Biaxial strain in the (001) plane as a control parameter for the volume per atom of La2Ti3ZnO10 (I-4m2)

This protocol describes a search for the biaxial strain in the (001) plane at which the volume per atom of La2Ti3ZnO10 (I-4m2) equals 12.604 Å³ within 0.005 Å³. All runs use PBE in VASP. Keep in mind that calculations are possible at -0.5, 0, +0.5 and +1 % and at no other settings.

The starting point is 0 %, with a result of 12.634 Å³. Known from physics: stretching a crystal usually gives it more volume. With the current value too high, the search moves to -0.5 % and obtains 12.602 Å³. That is close enough to the target, and no further run is needed.